Crystals that contain indium: search for a prescribed band gap

Calculations with AM05 in SIESTA are carried out on 9 crystals that contain indium, one at a time, to find one with a band gap of 1.22 eV, within 0.05 eV. Prior to these calculations, all structures were relaxed with PBEsol. Each candidate is listed below together with its mean atomic mass, which is already known.

```
candidate      structure  mean atomic mass (u)
Y4Sc3InN8           P2/m                 44.84
KInSe2             I-42d                 77.97
Al2GaIn2As5          R3m                 72.79
InAgSe2            I-42d                 95.16
YIn3          Cu3Au type                108.34
AlGa2In3N6          P31m                 49.58
Al5Ga3In2N10          Pm                 35.69
In3Sb2P             P3m1                103.16
In5BiSb4            Imm2                127.01
```

Among crystals that contain indium, a higher mean atomic mass has mostly been found together with a smaller band gap in earlier results, and the search is directed accordingly.

1. Starting with AlGa2In3N6, the result obtained is 0.67 eV.
2. The value lies below the target. The search therefore moves to Al5Ga3In2N10, whose mean atomic mass of 35.69 u is lower, and obtains 1.24 eV.

This is the crystal that was sought, and the search concludes here.